This section follows a search for the biaxial strain in the (001) plane that gives Be2C (antifluorite) a strain normal to the plane of -0.11 %, within 0.01 %, the strain normal to the plane being calculated with PBE in GPAW. Only the settings -1.6, -0.8, +0.8 and +1.6 % are open to calculation, which means that the value in question has to be located within this fixed set.

A first calculation at -0.8 % yields 0.06 %.
It is known that a crystal that is stretched in a plane usually gets thinner across it. With the current value too high, this fixes the side on which the search must continue, and the run with +1.6 % returned -0.11 %.
The run at +1.6 % gives -0.11 %, which lies within the tolerance, so +1.6 % is the answer.